Finding the biaxial strain in the (10-10) plane that sets the mean nearest-neighbour distance of CdZnS2 (P6_3mc)

This search finds the biaxial strain in the (10-10) plane for which the mean nearest-neighbour distance of CdZnS2 (P6_3mc) equals 2.3732 Å within 0.0020 Å. Calculations: Stillinger-Weber, LAMMPS 22 Jul 2025. The search is limited to -2, -1, 0, +1 and +2 %. Runs at other settings are not possible.

First run: 0 %, giving 2.3855 Å.

The value so far is too high. Since stretching a crystal usually moves its atoms apart, the next setting is -1 %. It gives 2.3745 Å.

This is within the tolerance, so the search ends.